# Screening crystals of space group P3m1 for a target minimum direct gap

We looked for a crystal with a minimum direct gap of 0.414 eV, give or take 0.040 eV, among 10 crystals of space group P3m1. Candidates were calculated one by one with PBE in VASP. Here is the volume per atom for each candidate, taken from earlier calculations.

```
candidate     volume per atom (Å³)
Zn2GeO3                      13.74
Mg2Pb4SeS5                   31.76
Cd2TeSe                      32.99
ZnCd2Te2Se                   31.76
Cd3Pb3Te4Se2                 39.53
HgPbTe2                      42.43
Zn3Cd3Se2S4                  24.21
SiSnP2                       28.16
Mg2Zn4Se5S                   24.08
ScCuTe2                      26.38
```

For crystals of space group P3m1, earlier results point to a rule: a larger volume per atom usually means a smaller minimum direct gap. That guides the choice of candidates.

The search begins with Zn3Cd3Se2S4, at 0.678 eV.

The result is above the target, so the next candidate should have a larger volume per atom. SiSnP2, with 28.16 Å³, comes out at 1.321 eV.

Against the rule of thumb, SiSnP2 moved the result away from the target. The volume per atom clearly isn't the whole story, so the search goes on. Since that is too high, we pick HgPbTe2, whose volume per atom is larger at 42.43 Å³. Its result is 0.415 eV.

That matches the target of 0.414 eV, so the search ends here.